This entry determines the share of Pd replaced by Pt at which Pd2SiGe (Pmn2_1) attains a formation energy of −0.557 eV/atom, within a tolerance of 0.006 eV/atom. The calculations use PET-MAD-S 1.6 and were run in UPET. Only the settings 0, 25, 50, 75 and 100 % are accessible to calculation.

The initial run is made at 0 %. It gives −0.454 eV/atom. The first run used a setting at one end of the available range, and its result was too high. Only settings on one side therefore remain, and the next run uses 50 %, which gives −0.542 eV/atom. Although the change moved toward the target, it fell short, so the search proceeds further, to 75 %. The result there is −0.560 eV/atom. This result agrees with the target of −0.557 eV/atom within the tolerance, and the search ends after three runs.

For reference, every run is collected below in the order of execution.

| share replaced (%) | formation energy (eV/atom) |
|---|---|
| 0 | −0.454 |
| 50 | −0.542 |
| 75 | −0.560 |